A target volume per atom among crystals that contain iron

Using SevenNet-0 in SevenNet 0.13.0, the volume per atom is calculated candidate by candidate until one of the 12 crystals that contain iron comes within 0.300 Å³ of 23.904 Å³. Below, each candidate is shown with its mean atomic mass, which is available in advance.

```
candidate    structure  mean atomic mass (u)
FeCo7           P4/mmm                  58.5
ZrFe2      cubic Laves                  67.6
Na2FeCoO4        P-3m1                  28.1
TaFePb2O6       P4/mmm                  74.7
Fe2PtRu         P4/mmm                 102.0
FeCoPtRh          Pmmm                 103.2
Fe2CoPtB2           Cm                  64.6
AlFeCo2        Heusler                  50.2
MnAlFeSb          P2_1                  64.9
Fe2TeSe          P-6m2                  79.6
SrFe2Bi2        I4/mmm                 123.5
NaFe4BiO8          R3m                  41.7
```

Guided by earlier results for crystals that contain iron, the search assumes that a higher mean atomic mass mostly means a larger volume per atom.

For FeCoPtRh, the first candidate, the result is 13.177 Å³. Since the value is below the target, a candidate with a higher mean atomic mass is chosen: SrFe2Bi2, at 123.5 u. Its result is 24.065 Å³. That makes it the crystal sought, and the search stops after two runs.